The question is at which pressure the c-axis lattice thermal conductivity at 300 K of AlBPN (P3m1) reaches 148.7 W/(m K), within 1.0 W/(m K). Calculations with PBEsol in Quantum ESPRESSO 7.5 answer it. Runs are possible only at the following settings: 0, 2, 4 and 8 GPa.

The search starts at 2 GPa. The result is 134.9 W/(m K). This value is too low. One run does not show which way to go. A second run is therefore made at 4 GPa. It gives 139.8 W/(m K). A linear estimate from the last two runs gives about 7.6 GPa. The closest setting available is 8 GPa. The run there gives 149.3 W/(m K). The tolerance is met. The search concludes with three runs in total.

All runs from this protocol are collected in the following table. They appear in the order of execution.

```
pressure (GPa)	c-axis lattice thermal conductivity at 300 K (W/(m K))
2	134.9
4	139.8
8	149.3
```